Among 13 single layers that contain oxygen, we seek one whose band gap is 2.979 eV, to within 0.100 eV. Each candidate is calculated in turn with WC, using SIESTA.

The table below lists the mean nearest-neighbour distance of the candidates, as obtained in earlier calculations.

```
candidate  mean nearest-neighbour distance (Å)
CrFeO4                                  1.8862
Mg3CdO4                                 2.0069
PbSeO3                                  1.9298
FeClO                                   2.0707
PbO                                     2.3486
PdSeO3                                  1.8328
CoNiO4                                  1.8641
MnCrO4                                  1.9016
CrCuO4                                  1.8330
CrClO                                   2.0815
SnO                                     2.2553
AlClO                                   2.0224
Zn3CdO4                                 1.9829
```

Earlier results for single layers that contain oxygen show that those with a larger mean nearest-neighbour distance mostly have a larger band gap as well. This guides the choice of the next candidate.

Starting with CoNiO4, we obtain 0.000 eV. The value lies below the target, which points to a crystal with a larger mean nearest-neighbour distance. For CrClO, with 2.0815 Å, the result is 0.645 eV. Too low a value calls for a larger mean nearest-neighbour distance. The next candidate is SnO, at 2.2553 Å, and it yields 2.965 eV. This meets the requirement, and the search is complete after three runs.